This part of the data set asks which of 10 crystals that contain caesium has a band gap of 3.21 eV, within 0.20 eV. The band gap is calculated for one candidate at a time with G0W0@PBEsol in VASP. Structural relaxation was done beforehand with PBE, and the values here were calculated on those structures. Below, the candidates are listed with their mean atomic mass, which did not need to be calculated for the search.

| candidate | structure | mean atomic mass (u) |
|---|---|---|
| CsAu3O2 | P-3m1 | 125.97 |
| Cs2IBr | P4/mmm | 118.16 |
| Cs2Se | P6_3/mmc | 114.93 |
| CsRbCl2O6 | R3m | 38.53 |
| CsKTeCl6 | F-43m | 56.92 |
| CsClO4 | F-43m | 38.73 |
| Cs2PtBr6 | Fm-3m | 104.48 |
| CsLiSO | P3m1 | 46.98 |
| CsRbSiF6 | F-43m | 40.05 |
| CsPbBr3 | cubic perovskite | 115.96 |

Within crystals that contain caesium, previous results show an opposite trend between the two properties: as the mean atomic mass increases, the band gap mostly decreases. The next candidate is chosen with this in mind. The search starts with Cs2IBr, whose band gap turns out to be 5.68 eV. That is above the target. The next candidate therefore has a higher mean atomic mass: CsAu3O2, at 125.97 u, which gives 3.31 eV. This is the crystal that was looked for, found after two runs.